The question is at which share of Nb replaced by Au the density of Nb (bcc) reaches 8.329 g/cm³, within 0.500 g/cm³. I answer it with PBE calculations in VASP. The settings open to me are 0, 25, 50, 75 and 100 %. Nothing in between can be run.

At 25 % the result is 11.002 g/cm³. The value is above the target. With only one point I cannot tell which way to move, so I ran a second calculation at 0 %, which gives 8.534 g/cm³. That meets the target within tolerance. I ended the search after two runs.